Target: a volume per atom of 15.60 Å³, within 0.80 Å³. Candidates: 11 crystals of space group F-43m. Method: PBE in VASP, one candidate per run.

The table lists the mean atomic mass of each candidate, which is already known.

| candidate | mean atomic mass (u) |
|---|---|
| HfH8 | 20.7 |
| AuW7 | 185.5 |
| ZnSe5 | 76.7 |
| Mg2Se | 42.5 |
| Al5Rh | 39.6 |
| BiSb4O | 118.7 |
| BeSe5 | 67.3 |
| InRu2 | 105.7 |
| Ta4TeI | 163.0 |
| AlP5 | 30.3 |
| MoH2 | 32.7 |

Earlier results for crystals of space group F-43m show that a higher mean atomic mass mostly goes with a larger volume per atom. This guides the choice. The first candidate is BeSe5. Its volume per atom comes out at 21.57 Å³. Since the value is too high, we try HfH8. Its mean atomic mass of 20.7 u is lower. The result is 5.34 Å³. Linear estimate: a mean atomic mass of about 50.2 u. Nearest remaining candidate: Mg2Se, at 42.5 u. Result: 25.64 Å³. The last two results suggest, by a linear estimate, a mean atomic mass of about 31.7 u. MoH2 is closest among those left, at 32.7 u. It yields 6.83 Å³. Since this is too low, a crystal with a higher mean atomic mass is taken next: Al5Rh, with a mean atomic mass of 39.6 u, which gives 16.01 Å³. It meets the target within the tolerance. The search ends after five runs.